The question is which of 15 crystals of space group C2/c has a minimum direct gap of 0.5 eV, within 0.1 eV. It is answered by calculating the minimum direct gap of the candidates one by one, with r2SCAN in VASP 6.6.1.

For each candidate, the volume per atom has been calculated before. The values are as follows.

| candidate | volume per atom (Å³) |
|---|---|
| PtP2 | 16.86 |
| MgZnGe2O6 | 11.03 |
| Cu2PbO2 | 15.07 |
| Hf2N2O | 12.37 |
| Ag3AsS3 | 21.73 |
| NaMgBO3 | 9.83 |
| YTaS4 | 21.72 |
| CaGe2O5 | 11.46 |
| NaZnBO3 | 10.03 |
| Mg3Al2N4 | 10.74 |
| VAg3O4 | 14.45 |
| Li2PbO2 | 14.28 |
| Sc3InN4 | 11.78 |
| Pb3TeSe2 | 31.27 |
| K2As4S7 | 25.83 |

The choice of candidates can be guided by earlier results for crystals of space group C2/c. In those, the minimum direct gap was mostly smaller when the volume per atom was larger.

To begin with, the minimum direct gap of Sc3InN4 is calculated. It is 1.5 eV.

The result lies above the target. For this reason PtP2 is taken next, as its volume per atom is larger (16.86 Å³). A value of 0.5 eV is obtained.

So the answer is PtP2: its result of 0.5 eV meets the target.